We seek, among 14 crystals of three elements, a crystal whose band gap is 2.4 eV to within 0.2 eV. Each candidate is calculated in turn using PBEsol0 in VASP 6.6.1. Before the calculations, each structure was relaxed using PBEsol.

For all candidates, the mean atomic mass is available beforehand:

\begin{tabular}{lr}
\hline
candidate & mean atomic mass (u) \\
\hline
Ga2AsP (R3m) & 61 \\
NaAgSe (P4/nmm) & 70 \\
SrTiO3 (cubic perovskite) & 37 \\
TaBiO4 (I4\_1/a) & 76 \\
Ga4InSb5 (I-4) & 100 \\
TiSO5 (Pnma) & 23 \\
TiGeO4 (P321) & 31 \\
PbTiO3 (cubic perovskite) & 61 \\
LiCoSe2 (R-3m) & 56 \\
AlAgCl4 (P-42c) & 46 \\
Al2GaN3 (I4/mmm) & 28 \\
Zn4TeS3 (P-4m2) & 61 \\
SrHfCu10 (P6/mmm) & 75 \\
Ga3As2P (I-4m2) & 65 \\
\hline
\end{tabular}

Earlier results for crystals of three elements show that those with a higher mean atomic mass mostly have a smaller band gap. This guides the choice of the next candidate.

We begin with SrHfCu10 and obtain 0.0 eV.

The result is below target, so a lower mean atomic mass is called for. AlAgCl4 has 46 u and comes out at 5.7 eV.

The value exceeds the target, so the choice moves to a higher mean atomic mass. Ga3As2P (65 u) gives 2.3 eV.

This is the required crystal. The search took three runs.